### Searching among crystals of two elements for a chosen longitudinal speed of sound

The task is to pick, from 14 crystals of two elements, a crystal with a longitudinal speed of sound of 3.5 km/s within 0.1 km/s. We calculate the longitudinal speed of sound with PBE+D3(BJ) in the unnamed plane-wave code, one candidate at a time. Earlier calculations provide the volume per atom of each candidate, and we list these values here.

```
candidate           volume per atom (Å³)
CdSe (wurtzite)                   28.560
FeSe2 (Pnnm)                      16.092
ZnO (wurtzite)                    12.056
PtSe2 (Pa-3)                      19.478
PtSn2 (P-3m1)                     22.619
PdBi2 (I4/mmm)                    24.052
HgSe (zinc blende)                29.400
RuSe2 (Pa-3)                      17.443
ZnO (zinc blende)                 12.040
ZnO (P4_2/mnm)                    12.604
Si3As4 (P-43m)                    21.095
ZrTe2 (Pa-3)                      29.406
FeSe2 (Pa-3)                      15.544
CdSe (NiAs type)                  22.907
```

Earlier results help here. Among crystals of two elements, those whose volume per atom is larger mostly have a longitudinal speed of sound that is lower, and this guides the choice. The first candidate is ZnO (wurtzite), and its longitudinal speed of sound comes out as 5.8 km/s. Being above the target, this points to a larger volume per atom, so we try CdSe (NiAs type) at 22.907 Å³. It yields 3.5 km/s. This is the crystal we wanted, and the search ended after two runs.